Which of 10 crystals of space group R3m has a minimum optical phonon frequency of 21 cm⁻¹, within 5 cm⁻¹? The minimum optical phonon frequency is calculated for one candidate at a time with PET-OMat-S in UPET.

Known values of bulk modulus, from earlier calculations, are collected in the table below for all candidates.

| candidate | bulk modulus (GPa) |
|---|---|
| YGaN2 | 114 |
| BaZrPCl | 43 |
| Zn5Te2S3 | 53 |
| HgCdTe2 | 33 |
| YSc3GaN5 | 183 |
| ScAuTe2 | 13 |
| YNbCS | 139 |
| SiSn2Pb | 37 |
| ZrNbSiB | 154 |
| Li4In2CoCu | 51 |

Since earlier results for crystals of space group R3m show a higher minimum optical phonon frequency mostly where the bulk modulus is higher, the candidates are chosen with this in mind.

First comes Li4In2CoCu, whose minimum optical phonon frequency comes out as 67 cm⁻¹. Since the result is too high, the next candidate has a lower bulk modulus. ScAuTe2, with 13 GPa, gives 19 cm⁻¹. That is close enough to 21 cm⁻¹, so the search stops after two runs.